**Mg2SeS (P4/mmm): locating the strain along [110] under uniaxial stress that yields a chosen transverse strain**

For Mg2SeS (P4/mmm), the strain along [110] under uniaxial stress is sought at which the transverse strain equals 0.17 % to within 0.03 %. The transverse strain is calculated with PBE using SIESTA. It should be recorded that runs were possible at -1.5, -0.75, +0.75 and +1.5 % and at no other settings.

The first run, at +1.5 %, gave -0.30 %. The present result is too low, and because a crystal that is stretched in one direction usually shrinks across it, the appropriate side of the range is clear. The next run, at +0.75 %, returned -0.15 %.

A straight line through the last two runs reaches the target at about -0.85 %. The nearest available setting, -0.75 %, gave 0.15 %. The target is thus met within the tolerance, and the search concludes.

The following table lists the runs in the order of their execution.

```
strain (%)  transverse strain (%)
1.5                         -0.30
0.75                        -0.15
-0.75                        0.15
```